### Finding the share of In replaced by Al that gives GaIn3AsP3 (Cm) a target density

We determine the share of In replaced by Al at which GaIn3AsP3 (Cm) has a density of 4.65 g/cm³. The tolerance is 0.08 g/cm³. Calculations use PBE as implemented in the unnamed code. Calculations are available only at 0, 33.3, 66.7 and 100 %.

We start at 33.3 %. This gives 4.25 g/cm³. This value is too low. One run does not show the direction, so we try 100 %. It gives 3.07 g/cm³. A straight line through the last two runs reaches the target near 11 %. The nearest available setting is 0 %. It gives 4.70 g/cm³. It matches 4.65 g/cm³ within the tolerance. The search ends after three runs.